Matching a desired ionisation energy within films that contain strontium

Among 12 films that contain strontium, we look for one with an ionisation energy of 4.6 eV within 0.1 eV. The ionisation energy is calculated for one candidate at a time with r2SCAN in GPAW. The band gap of each candidate is known from earlier calculations. The values are listed below.

| candidate | crystal structure | film | band gap (eV) |
|---|---|---|---|
| Sr3As4(010) | Fdd2 | 13.3 Å | 0.9 |
| Sr3CrN3(0001) | P6_3/m | 5.2 Å | 0.5 |
| SrH2(001) | Pnma | 14.4 Å | 3.6 |
| Sr2PdO3(001) | Immm | 19.1 Å | 0.6 |
| SrZrO2(11-20) | R3m | 5.5 Å | 0.2 |
| SrAgAs(11-20) | P6_3/mmc | 4.4 Å | 0.8 |
| BaSrF4(100) | P4/nmm | 6.3 Å | 6.0 |
| SrHBr(100) | P4/nmm | 6.3 Å | 4.3 |
| SrTe(001) | rock salt | 13.4 Å | 2.3 |
| SrAgSF(100) | P4/nmm | 4.0 Å | 1.6 |
| BaSrO2(11-20) | P-6m2 | 9.1 Å | 1.3 |
| SrS(110) | rock salt | 4.2 Å | 3.2 |

Among films that contain strontium, a larger band gap mostly goes with a higher ionisation energy. This is known from earlier results. We use it to choose the next candidate.

1. Starting with Sr3CrN3(0001), the result is 2.3 eV.
2. Since the value is too low, SrH2(001) is taken next for its larger band gap of 3.6 eV. The result is 4.6 eV.

This crystal meets the target within the tolerance. The search is complete.